Among 10 crystals of space group P-6m2, which one has a transverse speed of sound of 4.67 km/s, within 0.08 km/s? Calculations with PET-OMAD-S in UPET 0.3.1 check one candidate at a time.

The candidates and their known mean atomic mass are listed here.

```
candidate,mean atomic mass (u)
NbAlC2,36.0
Ta6AlGeC4,102.8
Mg7Zn,29.4
Nb4SeS3,68.3
Zr4AlCd,84.0
TaNb3N4,64.5
HfTiN2,63.6
Cs2GeCS,76.5
NbMo2CN2,54.1
NiPtRu2,114.0
```

Among crystals of space group P-6m2, earlier results link mean atomic mass and transverse speed of sound. A higher mean atomic mass mostly means a lower transverse speed of sound. We pick candidates on that basis.

1. We begin with TaNb3N4 and get 4.35 km/s.
2. The result is below the target. We pick a crystal with a lower mean atomic mass. This is NbMo2CN2, at 54.1 u. It gives 4.67 km/s.

This crystal matches the target. The search ends.